Using PBE in GPAW 26.7.0, we look for the pressure that brings the Fermi velocity of AgSn2 (P6/mmm) to 9.26 ×10⁵ m/s, within 0.03 ×10⁵ m/s. Keep in mind that the settings are fixed in advance. Only 0, 2, 4 and 6 GPa can be used.

The search begins with a run at 0 GPa, which gives 9.06 ×10⁵ m/s. The first run used a setting at one end of the range, and its value came out too low. Only settings on one side remain, so the next run uses 4 GPa. It gives 9.43 ×10⁵ m/s. If we draw a straight line through the last two results, it meets the target at roughly 2.2 GPa. We use the closest setting, 2 GPa, and obtain 9.26 ×10⁵ m/s. This is within the tolerance, so the search ends after three runs.